Of 10 point defects in crystals that contain gallium, the one whose maximum gap near the Fermi level equals 1.562 eV to within 0.050 eV is to be identified. Calculations are done singly, with PBEsol using the unnamed code.

The candidates and their distance to the site's neighbours, as obtained in earlier calculations, are as follows.

```
candidate   crystal structure                      defect  mean distance to neighbours (Å)
Al5GaAs2P4               P3m1                       5% Zn                           2.3984
GaN                  wurtzite                    12.5% Si                           1.7937
Ga3In4AsP6                 Cm  Se-doped, cell of 28 atoms                           2.6404
Mg2Al3GaO8               R-3m  Ge-doped, cell of 28 atoms                           2.0535
GaAs                 wurtzite  Br-doped, cell of 48 atoms                           2.7657
Sc5GaN6                  C2/m  Cd-doped, cell of 24 atoms                           2.3314
GaP                      R-3m  Ge-doped, cell of 52 atoms                           2.4018
Sc3Ga2InN6                 Cm  Pb-doped, cell of 48 atoms                           2.3736
Ga2TeS2                I4_1md  Cl-doped, cell of 30 atoms                           2.7515
AlGa2N3                  Imm2                      25% Sn                           2.1240
```

The choice is guided by a trend seen in earlier results for point defects in crystals that contain gallium: where the distance to the site's neighbours is larger, the maximum gap near the Fermi level is mostly smaller.

The search began with Ge-doped Mg2Al3GaO8. Its maximum gap near the Fermi level came out as 2.988 eV. As the value is too high, the search moved to a larger distance to the site's neighbours, choosing Se-doped Ga3In4AsP6 (2.6404 Å). The calculation gave 0.590 eV. A linear estimate from the last two results placed the target at a distance to the site's neighbours of about 2.4025 Å. The nearest candidate left was Ge-doped GaP (2.4018 Å), which gave 0.606 eV. The result falls short of the target. The next candidate is therefore AlGa2N3 with 25% Sn, whose distance to the site's neighbours is smaller at 2.1240 Å. Its result was 1.530 eV. The result matches the target of 1.562 eV, so this is the crystal that was looked for. The search took four runs.